Identifying a crystal with a prescribed elastic constant C11 among crystals that contain scandium

The aim is to identify which of 15 crystals that contain scandium has an elastic constant C11 of 179 GPa, to within 10 GPa. The elastic constant C11 is calculated with PET-OMAD-S in UPET 0.3.1, one candidate at a time.

The following table lists the volume per atom of the candidates, taken from earlier calculations.

| candidate | structure | volume per atom (Å³) |
|---|---|---|
| YScInN3 | P-3m1 | 12.63 |
| ScIn2N3 | P-3m1 | 12.09 |
| Sc3In | Cu3Au type | 22.13 |
| ScCdPS | R3m | 24.95 |
| ScCu | CsCl type | 16.53 |
| ScGaInN3 | P-3m1 | 11.04 |
| Cs2ScTlCl6 | P4/mmm | 32.22 |
| ScNbCS | R3m | 13.87 |
| ScAs | rock salt | 19.81 |
| Sc2InN3 | P-3m1 | 11.61 |
| ScAu4 | I4/m | 17.17 |
| Sc2CuSnN4 | P-6m2 | 13.09 |
| Sc3GaN4 | P-43m | 13.47 |
| Sc3GaN4 | I4/mmm | 10.77 |
| Sc2AlGa | P4/mmm | 18.40 |

In selecting candidates, use is made of the observation, based on earlier results for crystals that contain scandium, that a larger volume per atom is mostly associated with a lower elastic constant C11.

Starting with Cs2ScTlCl6, the calculated elastic constant C11 is 43 GPa.

Since the result falls short of the target, the next candidate is chosen with a smaller volume per atom. This is Sc3In, with a volume per atom of 22.13 Å³, and its calculation yields 94 GPa.

To raise the result, a candidate with a smaller volume per atom is selected, namely ScAu4 (17.17 Å³). It yields 185 GPa.

As this value is within the tolerance of the target, the search is concluded, and this crystal is the one sought.